Calculations with optB88-vdW in SIESTA are used to identify which of 16 crystals of four elements reaches an effective electron mass of 0.738 mₑ, within 0.020 mₑ. The candidates are treated one at a time. Each candidate's band gap is known from earlier work of this kind and is shown in the following table.

```
candidate     structure  band gap (eV)
ZrHfGe2O6          Pmm2          1.527
Ta2Sn2Pb4O13       Imm2          1.425
CaZnBiF          P4/nmm          0.309
Mg3HgGe2Se8          C2          0.852
La2ScInO6            R3          4.018
GaBiTeSe2            Cm          0.369
Mg4SiSnO8         F-43m          2.867
Sr2ScNbO6         Fm-3m          2.662
Sc4ZnCdO8         F-43m          3.044
Ba2HfPbO6          I4/m          1.533
YScIn2N4           Pmm2          1.148
Sr2HfPbO6          C2/m          1.600
Zn2HgSe2S         I-4m2          0.461
ZnGa4CdO8         F-43m          1.821
Mg2GeSnN4            Pc          1.633
Zn2CdSe2S         I-4m2          1.092
```

Among crystals of four elements, previous calculations indicate that a larger band gap usually goes with a larger effective electron mass. This trend informs which candidate to examine next.

The first candidate is Mg3HgGe2Se8, whose effective electron mass comes out as 0.124 mₑ. Since the value is too low, the next candidate should have a larger band gap. La2ScInO6, with 4.018 eV, gives 0.750 mₑ. This crystal is therefore the one sought, and the search ends here.